Among 10 crystals that contain scandium, which one reaches a formation energy of −3.0511 eV/atom, within 0.1000 eV/atom? Calculations with r2SCAN in the unnamed code go through them one at a time. Here is the mean nearest-neighbour distance for each candidate, taken from earlier calculations.

<table>
<tr><th>candidate</th><th>structure</th><th>mean nearest-neighbour distance (Å)</th></tr>
<tr><td>Sr2ScBiO6</td><td>R-3</td><td>2.176</td></tr>
<tr><td>ScIn3N4</td><td>P-43m</td><td>2.125</td></tr>
<tr><td>Sc2Al2InN5</td><td>R3m</td><td>2.160</td></tr>
<tr><td>LuSc7Te</td><td>P-6</td><td>3.060</td></tr>
<tr><td>Sc2O3</td><td>C2/m</td><td>2.032</td></tr>
<tr><td>YScO3</td><td>R-3</td><td>2.111</td></tr>
<tr><td>MgSc2GeO6</td><td>P2_1/c</td><td>1.937</td></tr>
<tr><td>ScVN2</td><td>R-3m</td><td>2.113</td></tr>
<tr><td>ScAl2InO6</td><td>R3</td><td>1.920</td></tr>
<tr><td>ScTaPb2O6</td><td>Fm-3m</td><td>2.171</td></tr>
</table>

The choice is guided by a trend seen earlier for crystals that contain scandium: those with a larger mean nearest-neighbour distance tend to have a higher formation energy.

First up is Sc2Al2InN5, which gives −1.3212 eV/atom.

Too high, so the next pick has a smaller mean nearest-neighbour distance. That is ScAl2InO6, at 1.920 Å, and it comes out at −3.0251 eV/atom.

That is a match, which ends the search after two runs.